### Picking one of the crystals of space group P-3m1 that contain sulfur by its elastic constant C13

The question here is which of 15 crystals of space group P-3m1 that contain sulfur has an elastic constant C13 of 31 GPa, within 1 GPa. The elastic constant C13 is calculated with PBE+D3(BJ) in VASP, one candidate at a time. From earlier calculations, the formation energy of each candidate is already known. Here they are:

| candidate | formation energy (eV/atom) |
|---|---|
| In2Se2S | -0.517 |
| In2SeS | -0.525 |
| ZrSnS4 | -1.096 |
| Hf2Se3S | -1.425 |
| Ga2SeS | -0.629 |
| ReSeS | -0.255 |
| HfSnS4 | -1.112 |
| Re2Se3S | -0.173 |
| PtSeS | -0.401 |
| WSnS4 | -0.482 |
| PtSn2S6 | -0.498 |
| ZrHfS4 | -1.679 |
| Sc2Zn2S5 | -1.371 |
| GeSeS | -0.235 |
| ZrTi2S6 | -1.464 |

Among crystals of space group P-3m1 that contain sulfur, a higher formation energy has mostly gone with a higher elastic constant C13 in earlier results. That helped decide which candidate to try. Starting with PtSn2S6, the result was 20 GPa. The value is too low, so the next choice was Re2Se3S, whose formation energy is higher at -0.173 eV/atom. It came out at 31 GPa. Since that is close enough to 31 GPa, this crystal is the one the search was meant to find, and the search ends after two runs.